Finding the biaxial strain in the (001) plane that gives Al2NiRh (P4/mmm) a chosen maximum zone-centre phonon frequency without LO shift

Our question concerns Al2NiRh (P4/mmm): which biaxial strain in the (001) plane yields a maximum zone-centre phonon frequency without LO shift of 384 cm⁻¹ within 1 cm⁻¹? We proceed by running PBEsol calculations in GPAW 26.7.0. Calculations are available only at -3.6, -2.4, -1.2 and 0 %, so the answer has to be one of these settings.

At 0 %, the starting point, the result is 400 cm⁻¹. Too high at the outermost setting: the remaining candidates all lie on one side. Moving to −2.4 %, we obtain 385 cm⁻¹. Since this is within the tolerance of the target value, the search is complete after two runs.